Reaching a wanted in-plane stress in W2SeS3 (Cm): a scan of the biaxial strain in the (100) plane

Using PET-OMAD-S+D3(BJ) in UPET 0.3.1, we search for the biaxial strain in the (100) plane that gives W2SeS3 (Cm) an in-plane stress of 2.70 GPa, within 0.60 GPa. The choice is limited to -2, -1, +1 and +2 %, because runs were possible only at these settings.

Starting at +2 % gives a value of 5.77 GPa. Up to this point the value was too high. It is known that more stretching needs more tensile stress, so the search moved to −1 % and obtained −3.24 GPa. A linear estimate from the last two runs puts the target at about +1.0 %, so the next run is at +1 %, the nearest setting available. It gives 2.97 GPa. This is within the tolerance, so the search ended after three runs.